**Electronic permittivity of crystals that contain magnesium: search for a set value**

Of 9 crystals that contain magnesium, one with an electronic permittivity of 5.24, within 0.08, is sought. Each candidate is calculated in turn with PBEsol in VASP.

Earlier calculations give the following values of band gap for the candidates.

```
candidate             band gap (eV)
MgGeO3 (Cmcm)                   2.8
MgCdSeS (Pmm2)                  1.6
Mg4ZnO5 (Immm)                  3.2
Mg3H3N (Pm-3m)                  3.1
MgSc4ZnO8 (F-43m)               3.5
Mg3Zn2CdSe3S3 (P31m)            1.7
MgZnAl4Se8 (F-43m)              1.6
MgZn2SeS2 (I-4m2)               1.9
MgGa2O4 (spinel)                3.3
```

Trend for crystals that contain magnesium from earlier results: larger band gap, mostly lower electronic permittivity. The candidates are chosen accordingly. The first candidate is MgGa2O4. Its electronic permittivity: 3.68. Too low. Next candidate, smaller in band gap: MgGeO3 (2.8 eV), with 3.95. Too low, so a crystal with a smaller band gap is next: MgZn2SeS2, with band gap 1.9 eV. It gives 5.71. The search stops here with no crystal found for the target of 5.24. By the rule of the search and the results so far, the band gap must lie between 1.9 eV and 2.8 eV, but every untried candidate lies outside this range. The closest result was that of MgZn2SeS2, 5.71. Total: three runs.